Which of 10 crystals of three elements has a mean nearest-neighbour distance of 2.634 Å, within 0.040 Å? We calculated the mean nearest-neighbour distance for one candidate at a time with MACE-MPA-0+D3(BJ) in MACE.

The candidates with their known mean atomic mass:

| candidate | structure | mean atomic mass (u) |
|---|---|---|
| Al4Se3S3 | P2/m | 44.10 |
| CsPbI3 | cubic perovskite | 144.16 |
| HfSiO4 | P-3m1 | 45.10 |
| CdAl2O4 | spinel | 32.91 |
| ZrCdO3 | R3c | 50.33 |
| TeSe3O12 | P-1 | 34.78 |
| HfTi3O8 | Immm | 37.51 |
| In2CdSe4 | I-4 | 93.99 |
| ZrHfSe4 | I-4m2 | 97.60 |
| BaMg2As2 | P-3m1 | 67.16 |

Among earlier results for crystals of three elements, those with a higher mean atomic mass mostly have a larger mean nearest-neighbour distance, which guides the choice here. For TeSe3O12, the first candidate, the mean nearest-neighbour distance is 1.850 Å. Too low. A higher mean atomic mass should help, so In2CdSe4 (93.99 u) comes next, giving 2.625 Å. This is the crystal sought, so the search ends here.